This search goes through 10 films that contain aluminium, calculating the electron affinity of each in turn with PBEsol in Quantum ESPRESSO 7.5, until one reaches 3.00 eV within 0.06 eV.

The band gap of each candidate is known from earlier calculations, as listed below.

| candidate | crystal structure | film | band gap (eV) |
|---|---|---|---|
| LiAlF4(110) | P-43m | 5.9 Å | 6.86 |
| Ga3AlN4(11-20) | P3m1 | 4.7 Å | 1.46 |
| AlGa4P5(11-20) | R3m | 7.7 Å | 1.14 |
| AlGaHgO4(11-20) | R3m | 7.8 Å | 1.27 |
| Al2In3P5(100) | I-4m2 | 8.1 Å | 1.14 |
| Al4SiO8(001) | C2/m | 22.1 Å | 2.66 |
| Li3AlGa2O6(010) | C2/m | 8.6 Å | 2.73 |
| Sc2AlN3(10-10) | P-3m1 | 8.0 Å | 0.77 |
| AlP(110) | zinc blende | 11.6 Å | 1.14 |
| AlAs(11-20) | wurtzite | 14.0 Å | 1.33 |

The choice is guided by earlier results for films that contain aluminium: where the band gap is larger, the electron affinity is mostly smaller.

The first candidate is Al4SiO8(001), and its electron affinity comes out as 3.92 eV. Too high. Turning to a larger band gap, the next candidate is LiAlF4(110) (6.86 eV), which gives 3.02 eV. This is the crystal that was looked for. It meets 3.00 eV, and the search needed two runs.